How the biaxial strain in the (11-20) plane can bring SiGe5 (P3m1) to a wanted density

In this section I look for the biaxial strain in the (11-20) plane that brings the density of SiGe5 (P3m1) to 4.778 g/cm³, within 0.008 g/cm³, with calculations done in LAMMPS at the Tersoff level. Only the settings 0, +0.75, +1.5 and +2.25 % were available for the runs.

The first run, at 0 %, gives 4.886 g/cm³. Physics gives a clear hint here: stretching a crystal usually lowers its density. With the value too high, the next setting to try was +0.75 %, and it produced 4.830 g/cm³. The last two runs give a straight line that meets the target at roughly +1.45 %, and the run at the closest available setting, +1.5 %, gives 4.775 g/cm³. This value is sufficiently close to the target, and so no further runs were needed.

All the runs discussed so far are summarised below in the sequence in which they were performed.

\begin{tabular}{lr}
\hline
strain (\%) & density (g/cm³) \\
\hline
0 & 4.886 \\
0.75 & 4.830 \\
1.5 & 4.775 \\
\hline
\end{tabular}